Locating a target value of density of states near the Fermi level among crystals that contain tantalum

This section describes a search among 11 crystals that contain tantalum for a density of states near the Fermi level of 0.231 states/eV per atom (tolerance 0.020 states/eV per atom). Candidates were calculated sequentially with MS2 in GPAW. The crystal structures had previously been relaxed with PBEsol. The candidates and their known mean atomic mass are as follows.

| candidate | structure | mean atomic mass (u) |
|---|---|---|
| TaGe | NiAs type | 126.79 |
| Ta2AlC | R-3m | 100.22 |
| TaNbP2 | Pmm2 | 83.95 |
| Ti2TaC3 | P-3m1 | 52.12 |
| TaC | rock salt | 96.48 |
| Ta3Co3SiGe2 | P-6 | 99.22 |
| HfTaWC3 | P3m1 | 96.55 |
| TaVBe2B2 | P-6m2 | 45.26 |
| TaSiC2 | P6_3mc | 58.26 |
| Ta2VN3 | P-62m | 75.81 |
| TaCo3 | Cu3Au type | 89.44 |

Earlier results for crystals that contain tantalum show that those with a higher mean atomic mass mostly have a higher density of states near the Fermi level, and this trend was used to guide the choice of candidates.

The first candidate is TaVBe2B2, for which the density of states near the Fermi level comes out at 0.119 states/eV per atom.

Since the result is too low, a candidate with a higher mean atomic mass was selected, namely TaSiC2 (58.26 u), which gives 0.349 states/eV per atom.

From the last two results, a linear estimate gives a mean atomic mass of approximately 51.59 u. Among the candidates not yet calculated, Ti2TaC3 (52.12 u) is nearest, and its value is 0.237 states/eV per atom.

The target of 0.231 states/eV per atom is met by Ti2TaC3, at 0.237 states/eV per atom, after three runs in total.